How the biaxial strain in the (0001) plane controls the mean nearest-neighbour distance of NiAs2O6 (P-31m)

Here the task is to find which biaxial strain in the (0001) plane gives NiAs2O6 (P-31m) a mean nearest-neighbour distance of 1.9097 Å, within 0.0020 Å, and PBE calculations in GPAW 26.7.0 do the work. Now, runs can be done at -1, 0, +1 and +2 %, but not at any other setting.

Our opening run at 0 % yields 1.8955 Å.

What we have so far is too low. Physics helps here: stretching a crystal usually moves its atoms apart. Following that, the next setting is +2 %, and it gives 1.9139 Å.

The results at 0 % and +2 % bracket the target. Running at +1 %, between the two, gives 1.9046 Å.

Neither neighbouring setting does the job. The result for +1 % and the one for +2 % bracket the target of 1.9097 Å, but both are outside the tolerance, so the search stops without a match. The nearer one is +2 %, at 1.9139 Å, and interpolating linearly between them puts the target at about +1.5 %.